## Adjusting biaxial strain in the (010) plane to reach a target volume per atom in Ni2Pt2Si3Ge (Pm)

The question is at which biaxial strain in the (010) plane the volume per atom of Ni2Pt2Si3Ge (Pm) reaches 14.045 Å³, within 0.010 Å³. We answer it with PET-OMat-S calculations in UPET 0.3.1. Only the settings -2.4, -1.6, -0.8 and 0 % can be used here, so any value in between has to be judged from these runs.

At 0 %, the result is 14.207 Å³. At this point the result is too high. It is known that stretching a crystal usually gives it more volume. Following that, the next run uses -1.6 %, and the value there is 14.084 Å³. A linear estimate from the last two runs puts the target near -2.11 %. We run at -2.4 %, the closest available setting, and get 14.016 Å³. This search finds no acceptable setting. The results for the adjacent settings -2.4 % and -1.6 % lie on either side of 14.045 Å³, and both fall outside the tolerance. -2.4 % is closer, with 14.016 Å³. By linear interpolation, the target corresponds to roughly -2.06 %.